# Searching crystals of space group Cc for a chosen band gap

Which of 15 crystals of space group Cc has a band gap of 3.3 eV, within 0.1 eV? To answer this, we calculate the band gap with PBE in VASP 6.6.1, one candidate at a time. The following table shows the mean nearest-neighbour distance of the candidates, as found in earlier calculations.

| candidate | mean nearest-neighbour distance (Å) |
|---|---|
| CoNi2Ru | 2.5024 |
| CuAgAsS3 | 2.3245 |
| ZrSiN2O | 1.7396 |
| YMg2NbO6 | 1.9746 |
| YMg2VO6 | 1.9132 |
| GeSnO4 | 1.8289 |
| GaIn2As3 | 2.5562 |
| AgHgAsS3 | 2.3704 |
| TiSiN2O | 1.7193 |
| MnAgAsS3 | 2.3610 |
| Au2SnS3 | 2.3507 |
| Sr2Hf2Pb2Bi | 3.0571 |
| Mg2GeSnO6 | 1.8887 |
| HfGeN2O | 1.8405 |
| HfSiN2O | 1.7340 |

For crystals of space group Cc, a larger mean nearest-neighbour distance has mostly gone together with a smaller band gap in earlier results. We use this to decide which candidate to try.

The search starts with Au2SnS3, which gives 1.2 eV.

That is too low, so the next candidate should have a smaller mean nearest-neighbour distance: ZrSiN2O, at 1.7396 Å. It gives 3.3 eV.

That is close enough to 3.3 eV, and the search ends with this crystal.